## Search for the pressure that gives TaNbN2 (Pmm2) a target lattice parameter b

The question is at which pressure the lattice parameter b of TaNbN2 (Pmm2) reaches 2.9216 Å, within 0.0009 Å. Calculations with PBEsol in VASP answer it. No runs can be made at settings other than 0, 1.5, 3 and 6 GPa.

The search starts at 0 GPa. The result is 2.9310 Å. The current value is too high. It is known that pressure usually shortens the lattice parameters. The next setting is chosen on that basis. The run uses 1.5 GPa. It gives 2.9265 Å. Drawing a straight line through the last two runs puts the target at about 3.1 GPa. The run is made at 3 GPa, as close as possible. It gives 2.9222 Å. This lies within the tolerance. The search ends after three runs.